The question here is at which share of Te replaced by S the mean nearest-neighbour distance of InTe (single layer) reaches 2.7501 Å, to within 0.0100 Å. We answer it with PBE calculations in GPAW. We can run calculations at 0, 25, 50, 75 and 100 % and at no other settings.

At 50 %, the first value obtained is 2.6349 Å. That is too low, and a single run does not show which way to go, so a second run is made at 0 %. It gives 2.8436 Å. Drawing a straight line through the last two results puts the target at roughly 22 %. We therefore run at 25 %, the closest setting available, and get 2.7462 Å. That is within the tolerance, and the search is complete.